Picking a crystal by its band gap from crystals that contain oxygen

We search 10 crystals that contain oxygen for one with a band gap of 5.9 eV, allowing 0.2 eV either way. Each candidate is calculated on its own, with DSH in VASP. A different method, HSE06, was used earlier to relax the crystal structures. The mean atomic mass is already known for every candidate. Here it is:

```
candidate,structure,mean atomic mass (u)
LaInAu2O4,C2/m,89.0
Ba2ZrO4,I4/mmm,61.4
SiO2,P6_3/mmc,20.0
Sr2TiO4,I4/mmm,41.0
Ca2ZrO4,I4/mmm,33.6
Ba2SnO4,I4/mmm,65.3
TiSiO4,F-43m,23.3
LaAlO3,R-3c,42.8
LaYAl2O6,P4/mmm,37.8
HfSiO4,F-43m,45.1
```

To choose well, we use what earlier results show for crystals that contain oxygen, namely that a higher mean atomic mass mostly comes with a smaller band gap.

The first candidate is SiO2, which gives 10.6 eV.

Too high. So we look for a higher mean atomic mass and choose Ba2ZrO4, at 61.4 u. Its result is 5.9 eV.

We have found our crystal, so the search is finished.